This search goes through 10 crystals that contain nitrogen looking for a band gap of 2.956 eV, within 0.100 eV. We run LAK in VASP 6.6.1 on one candidate at a time. For the geometry, we relied on structures relaxed earlier with PBE.

Each candidate's mean atomic mass is known in advance, and the list is below.

| candidate | structure | mean atomic mass (u) |
|---|---|---|
| B2PN | R3m | 16.65 |
| Al4Ga4P3N5 | Pm | 34.36 |
| ScAl2GaN4 | Pm | 28.08 |
| Ga2PN | R3m | 46.11 |
| YGa3N4 | P-6m2 | 44.26 |
| TaMoN2 | P3m1 | 76.23 |
| TaNb2N3 | Cmcm | 68.13 |
| HfNbN2 | P4/mmm | 74.85 |
| TaNbCN | Pmma | 74.97 |
| GaInN2 | R3m | 53.14 |

Previous calculations on crystals that contain nitrogen show a pattern: where the mean atomic mass is higher, the band gap is mostly smaller. This steers our choice.

1. We began with HfNbN2, whose band gap comes out at 0.000 eV.
2. To bring the value up to the target, we chose a crystal with a lower mean atomic mass, namely ScAl2GaN4 at 28.08 u. The result is 3.721 eV.
3. From the last two points, a straight line suggests a mean atomic mass of about 37.70 u. We picked Al4Ga4P3N5, the closest remaining candidate at 34.36 u, and got 0.174 eV.

After three runs, we have not found the crystal we were looking for. The results and the search rule point to a mean atomic mass between 28.08 u and 34.36 u, aiming at 2.956 eV, yet no candidate left to try has a value there. Of everything computed, ScAl2GaN4 came closest with 3.721 eV.